### Adjusting the biaxial strain in the (001) plane to reach a target mean nearest-neighbour distance in Ta5NbC6 (Pmmm)

Our goal is a mean nearest-neighbour distance of 2.206 Å for Ta5NbC6 (Pmmm), within 0.002 Å, and the setting we can change is the biaxial strain in the (001) plane. We find it by running PBEsol calculations in Quantum ESPRESSO. We cannot choose any setting we like here. The only ones we can run are -1.5, -0.75, 0, +0.75 and +1.5 %.

To start, we run the calculation at 0 %. It gives 2.215 Å.

The value so far is too high. We know that stretching a crystal usually moves its atoms apart, so the next setting should lie on the side this points to. We try −0.75 %, which gives 2.205 Å.

This is within the tolerance, so we stop. In total the search needed two runs.